## How to tune the maximum zone-centre phonon frequency without LO shift of CsCl (CsCl type) through the biaxial strain in the (110) plane

Here we search for the biaxial strain in the (110) plane that gives CsCl (CsCl type) a maximum zone-centre phonon frequency without LO shift of 128 cm⁻¹, to within 2 cm⁻¹. The calculations are done with LDA, using ABINIT. Only the following settings are open to us for calculations: -4.5, -3, -1.5 and 0 %. Any answer must come from one of these.

We begin at −4.5 %. This first run gives 160 cm⁻¹. A value that is too high at an extreme setting narrows the search a good deal: only the settings on one side are left. Following this, we move on to −3 %. The calculation gives 143 cm⁻¹. If we draw a straight line through the last two results, it meets the target at roughly −1.7 %. We take the closest available setting, −1.5 %, and get 127 cm⁻¹. This is close enough to the target of 128 cm⁻¹, so the search ends after three runs.